Matching a target volume per atom within a set of crystals of three elements

In this protocol the volume per atom of 9 crystals of three elements is calculated one crystal after the other with PBEsol in Quantum ESPRESSO 7.5 until one of them reaches 40.017 Å³ within 0.900 Å³.

The following table lists the mean atomic mass of each candidate, which is already known.

```
candidate  structure  mean atomic mass (u)
InBO3           R-3c                  34.7
MgZnO2          Pmmn                  30.4
AlNi2W       Heusler                  82.1
Rb2PdCl6       Fm-3m                  54.5
Ba3SiS         Pm-3m                  94.4
LiInTe2         P3m1                  94.2
Nb4VN5         P-6m2                  49.3
LaYO3           C2/m                  55.2
HfSiO4          Pmmm                  45.1
```

Since earlier results for crystals of three elements show a larger volume per atom mostly accompanying a higher mean atomic mass, this relation serves as a guide in the search. The first candidate is LaYO3, for which the volume per atom comes out as 14.725 Å³. Because the last result is too low, we move to LiInTe2, whose mean atomic mass of 94.2 u is higher. The calculation yields 31.993 Å³. Since the result lies below the target, we turn to a crystal with a higher mean atomic mass, namely Ba3SiS at 94.4 u. It gives 40.340 Å³. Since the value falls inside the tolerance, the search ends here with this crystal as the one sought.